I am looking for a crystal among 8 films with (100) faces whose electron affinity is 4.435 eV, within 0.100 eV. Each candidate is calculated in turn with PBE0@PBE in GPAW. The structures used here come from earlier relaxations with PBEsol. The following table shows the band gap of the candidates, as obtained in earlier calculations.

| candidate | crystal structure | film | band gap (eV) |
|---|---|---|---|
| CsCSN(100) | Pnma | 4.0 Å | 5.969 |
| SiGe(100) | I-4m2 | 3.9 Å, H-capped | 3.461 |
| K2S3(100) | Cmc2_1 | 14.3 Å | 3.163 |
| SiGeN2O(100) | – | 10 Å, N at the surface | 5.144 |
| Sr2MgB2O6(100) | C2/m | 3.9 Å | 4.888 |
| Cs3I2Br(100) | Cmmm | 6.3 Å | 5.036 |
| GaIn2AsP2(100) | Imm2 | 8.2 Å | 2.506 |
| Al2InAsP2(100) | Imm2 | 6.0 Å | 1.798 |

Among films with (100) faces, the band gap and the electron affinity have mostly moved in opposite directions in earlier results: where the band gap is larger, the electron affinity is usually smaller. The search uses this as a guide. GaIn2AsP2(100) is calculated first and gives 3.330 eV. The result is below the target. I turn to a crystal with a smaller band gap, Al2InAsP2(100) (1.798 eV), which gives 4.385 eV. The search is complete after two runs, since this crystal is the one that was looked for.